Which biaxial strain in the (0001) plane gives PdIr (R-3m) a density of 17.66 g/cm³, to within 0.05 g/cm³? Calculations with PBEsol in VASP are used to find out. Consider only -2.4, -1.2, 0, +1.2 and +2.4 %, since runs at any other setting are not possible here.

At 0 %, the calculation yields 17.38 g/cm³.

The current result is too low. It is known that stretching a crystal usually lowers its density. The search therefore moves to −1.2 %, which gives 17.66 g/cm³.

The result is within the tolerance of the target value, so no further run is needed. The search took two runs.